Among 12 crystals that contain nitrogen, one with an effective hole mass of 1.452 mₑ, within 0.080 mₑ, is sought. Candidates are calculated one at a time with PBEsol in SIESTA. Geometries come from a prior relaxation with PBE.

The band gap of each candidate is known from earlier calculations:

| candidate | structure | band gap (eV) |
|---|---|---|
| Sc2AlN3 | C2/c | 0.461 |
| YAlGa2N4 | Pm | 1.559 |
| YAlGaN3 | Imm2 | 1.324 |
| Si2N2O | Cmc2_1 | 4.935 |
| YScInN3 | Imm2 | 1.085 |
| Sc2InN3 | P-3m1 | 0.432 |
| Al3Ga4InN8 | Cm | 1.774 |
| B3P2N | P3m1 | 0.440 |
| YScAl2Ga4N8 | I-4m2 | 1.715 |
| Ge2N2O | Cmc2_1 | 2.417 |
| GaInB2N4 | P3m1 | 0.987 |
| Sc2AlInN4 | C2/m | 1.520 |

For crystals that contain nitrogen, earlier results link a larger band gap mostly to a larger effective hole mass. The search uses this to choose candidates.

Starting with YAlGaN3 gives 0.407 mₑ. Too low, hence a larger band gap. Ge2N2O, at 2.417 eV, gives 1.516 mₑ. With the result inside the tolerance of the target, this crystal is the one sought. The search took two runs.